## Which of the crystals that contain beryllium has the wanted volume per atom

Out of 11 crystals that contain beryllium, we want the one with a volume per atom of 26.31 Å³, within 0.80 Å³. Calculations use PBE in the unnamed code and treat one candidate at a time.

For each candidate we already have the mean atomic mass, which is shown here.

```
candidate     structure  mean atomic mass (u)
Zn5BeSe6           P31m                  67.5
Be3Te4              R3m                  76.8
BeTe3             Im-3m                  98.0
Be3I2              R-3c                  56.2
Cs2Be      antifluorite                  91.6
Be3Te2S          Cmc2_1                  52.4
Be3B         Cu3Au type                   9.5
Be2P              P-6m2                  16.3
Be2SbP3            Cmm2                  38.8
BeSe2              R-3m                  55.7
BeS            P4_2/mbc                  20.5
```

In earlier work on crystals that contain beryllium, crystals with a higher mean atomic mass mostly had a larger volume per atom. We rely on this trend, within crystals that contain beryllium, to pick the next candidate. The first calculation, for BeTe3, gives 27.17 Å³. The value exceeds the target, so Cs2Be, with a lower mean atomic mass of 91.6 u, comes next and gives 62.34 Å³. Against the expected trend, Cs2Be takes us further from the target. The mean atomic mass alone does not decide the outcome, and we go on. Because the result is too high, we choose Be2P, whose mean atomic mass of 16.3 u is lower. Its result is 14.10 Å³. From the last two results, a linear estimate gives a mean atomic mass of about 35.4 u. Among the crystals not yet calculated, Be2SbP3 is closest with 38.8 u. Its result is 26.66 Å³. The search ends here, since this is the crystal we wanted.